A search by band gap among crystals of space group P-62m that contain sulfur

We search 10 crystals of space group P-62m that contain sulfur for a band gap of 0.8 eV, within 0.1 eV. The calculations use r2SCAN in GPAW. One candidate is done at a time. Each candidate has a known formation energy from earlier work. The values are these:

```
candidate  formation energy (eV/atom)
V3Ag2TeS6                       −0.85
Zr6FeS2                         −0.78
K5CuS3                          −1.01
K5LiS3                          −1.18
CsS                             −1.15
V3Au2TeS6                       −0.79
NaS                             −1.02
K5NaS3                          −1.10
KS                              −1.13
CsKS2                           −1.13
```

Earlier data on crystals of space group P-62m that contain sulfur help here. Those with a higher formation energy tend to have a smaller band gap. So the formation energy points to the next candidate.

First candidate: CsKS2, giving 1.9 eV.

The last result is too high. So a crystal with a higher formation energy is next: K5CuS3, with −1.01 eV/atom. It gives 0.8 eV.

This crystal matches the target 0.8 eV. The search stops after two runs.